**Setting the change in volume per atom of TaAlGe2O6 (Fm-3m) by adjusting the pressure**

Problem: at which pressure does the change in volume per atom of TaAlGe2O6 (Fm-3m) reach -1.44 %, within 0.20 %? I answer this with LDA calculations in GPAW 26.7.0. The settings available to me are 2, 4, 6 and 8 GPa, and nothing in between.

I start at 8 GPa, which gives -3.44 %. Starting from the extreme setting gave a value that is too low, so I move inward to 4 GPa. The result is -1.80 %. The result improved but is not there yet, so I continue in the same direction to 2 GPa, finding -0.92 %. Between the neighbouring settings 2 GPa and 4 GPa the result passes the target of -1.44 %, but neither comes close enough. The nearest is 4 GPa at -1.80 %. Interpolating linearly, I estimate the target would be reached at about 3.2 GPa.